**Strain along [001] under uniaxial stress needed for a chosen Fermi velocity in NbC (rock salt)**

This entry tracks a search for the strain along [001] under uniaxial stress that brings the Fermi velocity of NbC (rock salt) to 8.184 ×10⁵ m/s, within 0.006 ×10⁵ m/s, using LDA calculations in SIESTA. Bear in mind that we can only look at -0.75, 0, +0.75 and +1.5 %, since those are the settings for which runs can be done here.

Starting from 0 %, the first result is 8.235 ×10⁵ m/s. That is too high, and one run alone does not show which way to move, so a second run was made at +0.75 %. It gives 8.186 ×10⁵ m/s. That is close enough to the target of 8.184 ×10⁵ m/s, and the search ends.